## Using shear strain between [001] and [100] to adjust the mean nearest-neighbour distance of Ti2TaC3 (Immm)

For Ti2TaC3 (Immm), the mean nearest-neighbour distance depends on the shear strain between [001] and [100]. We look for the setting that gives 2.1209 Å, within 0.0050 Å, using MACE-MPA-0 in MACE 0.3.16. The choice is restricted. Runs are possible at 0, +2.25, +4.5 and +6.75 %, and not at values in between.

At 0 %, the starting point, the value comes out as 2.1782 Å.

The first setting tried was the outermost one available. The value it produced was too high. Only one direction is left open. The next run uses +4.5 % and returns 2.1314 Å.

The direction was right and the step too short. A run further on, at +6.75 %, gives 2.1053 Å.

No available setting meets the target. Between the neighbours +4.5 % and +6.75 % the result crosses 2.1209 Å, but both miss it by more than the tolerance. The nearer one is +4.5 %, which gives 2.1314 Å. Drawing a straight line between them, we would expect the target at about +5.4 %.